We look for the biaxial strain in the (0001) plane at which LaYAl2O6 (R32) has a density of 5.86 g/cm³, within 0.01 g/cm³. All runs use MACE-MPA-0 in MACE 0.3.16. Calculations can be run at -2.4, -1.6, -0.8 and 0 % and at no other settings.

Run 1 at 0 % gives 5.80 g/cm³. The value so far is too low. Since stretching a crystal usually lowers its density, the next run used -0.8 %, which gave 5.87 g/cm³. The target, 5.86 g/cm³, is met within tolerance. Search complete. Exactly 5.86 g/cm³ would follow at about -0.686 %, interpolating between the runs.